The question: at which pressure does the lattice parameter a of HfWMoN3 (Imm2) reach 2.904 Å, within 0.002 Å? Calculations with PET-OMat-S in UPET answer it. Only the settings 0, 2.5, 5 and 7.5 GPa are open to us.

The search starts at 0 GPa, which gives 2.936 Å. So far the value is too high. We know that pressure usually shortens the lattice parameters. The search therefore moves to 5 GPa. The result is 2.903 Å. This falls within the tolerance. No further runs are needed. An interpolation between runs places exactly 2.904 Å at about 4.85 GPa.